# Worked example: choosing from crystals of space group P1 by effective hole mass

We are given 9 crystals of space group P1 and wish to find one whose effective hole mass lies within 0.050 mₑ of 0.633 mₑ. The effective hole mass is computed for a single candidate at a time, with PBEsol in VASP 6.6.1.

The table below gives the band gap of each candidate, taken from earlier calculations.

```
candidate,band gap (eV)
LiZnPTeSe3,1.08
Zn2CdSe2S,1.10
Al4In6SbAs8P,0.40
Ag4SiGeS6,0.70
GaIn3S6,1.12
MgZnCd2Se4,0.96
CdPb3Te2SeS,0.45
Mg4Si3GeN8,3.68
Li4Al3GaO8,4.45
```

In earlier results for crystals of space group P1, those with a larger band gap have mostly had a larger effective hole mass, so we choose candidates with this in mind.

1. The search opens with Mg4Si3GeN8, which gives 1.553 mₑ.
2. That is too high, so we turn to a crystal with a smaller band gap: GaIn3S6, whose band gap is 1.12 eV. It gives 0.642 mₑ.

This crystal is therefore the one we wanted, found after two runs.